The question here is which biaxial strain in the (0001) plane gives AlN (wurtzite) a mean nearest-neighbour distance of 1.9012 Å, within 0.0010 Å, and we settled it with PBEsol calculations in GPAW. The available runs are restricted to -1, -0.5, 0, +0.5 and +1 %, and intermediate settings were not computed.

The first run, at 0 %, gives 1.8960 Å. The value so far is too low, and since stretching a crystal usually moves its atoms apart, the next run moved to +1 %, which gave 1.9073 Å.

From a straight line through the two latest points, the target should lie at about +0.46 %. The closest setting, +0.5 %, gives 1.9016 Å. At +0.5 % we obtain 1.9016 Å, close enough to 1.9012 Å, and the search is complete after three runs.